A crystal with the wanted formation energy among crystals of space group R3m that contain carbon

The target was a formation energy of 0.3779 eV/atom, within 0.0300 eV/atom. The candidates were 14 crystals of space group R3m that contain carbon. I calculated one at a time, with PBE in SIESTA 5.4.2. The table lists the volume per atom of every candidate. These values come from earlier calculations.

| candidate | volume per atom (Å³) |
|---|---|
| SnGeSiC | 19.5 |
| TaWC | 13.3 |
| Ti2Mo2C3 | 11.5 |
| NbSiC2 | 12.6 |
| TaNb2WC4 | 11.1 |
| ZrTiC | 15.2 |
| Ta2Si3C5 | 12.1 |
| Si3Ge4Sn2C | 22.7 |
| TiSiC2 | 12.0 |
| WMoC | 12.5 |
| Si3GeSnC3 | 14.4 |
| HfSiC2 | 13.4 |
| Si2GeC | 15.7 |
| ZrSiC2 | 13.6 |

I chose by volume per atom. In earlier results for crystals of space group R3m that contain carbon, crystals with a larger volume per atom mostly have a higher formation energy.

I started with HfSiC2, which gave -0.0556 eV/atom. Too low. Next was Si2GeC, with a larger volume per atom of 15.7 Å³. The result was 0.3768 eV/atom. That matches 0.3779 eV/atom within the tolerance. This is the one. It took two runs.